**Control of the band gap of Pt2Se3S (single layer) by biaxial strain in its plane**

The target is a band gap of 1.024 eV ± 0.020 eV for Pt2Se3S (single layer). The required biaxial strain in its plane is found from PBE runs in VASP. The accessible settings are restricted to 0, +1.2, +2.4 and +4.8 %.

The run at 0 % returns 1.367 eV. The opening run at an extreme setting came out too high, which leaves settings on one side only. At +1.2 %, the value is 1.297 eV. A linear estimate from the last two runs points to about +5.9 %. We run the nearest setting, +4.8 %, and obtain 1.021 eV. This is within tolerance of the target, and no further runs are needed.